Calculations with PET-OMat-S in UPET 0.3.1 are used to find a suitable biaxial strain in the (110) plane for HfCoNiSi2 (I-4m2). The target is a volume per atom of 13.558 Å³. The tolerance is 0.040 Å³. Calculations are restricted to the settings 0, +1.2, +2.4 and +3.6 %.

The first run is at +1.2 %. It gives 13.643 Å³. The value so far is too high. Since stretching a crystal usually gives it more volume, the next setting is taken from the side this points to. That setting is 0 %. It gives 13.438 Å³. No available setting meets the tolerance. The neighbouring settings 0 % and +1.2 % give results on either side of 13.558 Å³. Of the two, +1.2 % comes closest, with 13.643 Å³. Linear interpolation places the target near +0.7 %.